Target: a density of 12.3 g/cm³, within 0.4 g/cm³, among 15 crystals that contain hafnium. Candidates are run one by one with SevenNet-l3i5 in SevenNet. Known mean atomic masses of the candidates:

```
candidate              mean atomic mass (u)
Hf2TiCN2 (Imm2)                       74.15
Ba3HfSn2O9 (P4/mmm)                   64.79
HfAu2 (I4/mmm)                       190.81
Zr3HfO8 (C222)                        48.35
HfTiF6 (Fm-3m)                        42.54
ZrHf2TiO8 (Pm)                        52.01
Hf3O (R-3c)                          137.87
ZrHfW4 (F-43m)                       167.51
HfTaSi (Fmmm)                        129.17
SrCaHf2O4F4 (Pm)                      52.06
HfRuSi (half-Heusler)                102.55
Hf3W3Si2C4 (P3m1)                     99.27
Hf3NbO8 (P-4m2)                       63.03
HfTi2Pb3O9 (P4/mmm)                   69.32
SrCaHf2O6 (I-42m)                     58.07
```

The choice is guided by earlier results for crystals that contain hafnium: where the mean atomic mass is higher, the density is mostly higher as well.

1. The first candidate is Hf2TiCN2. Its density comes out at 10.8 g/cm³.
2. Below the target. A higher mean atomic mass is tried with Hf3W3Si2C4 (99.27 u), which gives 12.3 g/cm³.

This is the crystal the search was for, and no further candidate is checked.